**Finding the pressure at which MoP (WC type) reaches a target Drude plasma energy**

At which pressure does the Drude plasma energy of MoP (WC type) reach 5.707 eV, within 0.020 eV? We answer this with PBEsol calculations in the unnamed code. The choice is limited to 0, 4, 8 and 16 GPa. A run at a setting in between is not possible.

At 0 GPa, the first run gives 5.547 eV. The first run already sat at an end of the range and came out too low. So the search can only move in one direction. We try 8 GPa next. It gives 5.742 eV. Since the target falls between the results at 0 GPa and 8 GPa, we go to 4 GPa. There we obtain 5.648 eV. So none of the available settings works. The results for the neighbours 4 GPa and 8 GPa enclose 5.707 eV, yet both lie outside the tolerance. The nearer one is 8 GPa, with 5.742 eV. A straight line through both results reaches 5.707 eV near 6.5 GPa.